This section determines, by r2SCAN+D3(BJ) calculations in GPAW 26.7.0, the share of In replaced by Al that brings the effective hole mass of Ga2In6Te3Se5 (Pm) to 0.36 mₑ with a tolerance of 0.01 mₑ. It should be borne in mind that the workflow permits runs at 0, 16.7, 66.7, 83.3 and 100 % alone.

A first calculation at 83.3 % returns 0.40 mₑ. This is above the target, and a single run does not show which way to move, so a second run is made at 16.7 %. It gives 0.26 mₑ.

Fitting a straight line to the last two results puts the target at roughly 64 %. The closest setting that can be used is 66.7 %, and it gives 0.36 mₑ. This falls within tolerance, so the search is complete after three runs.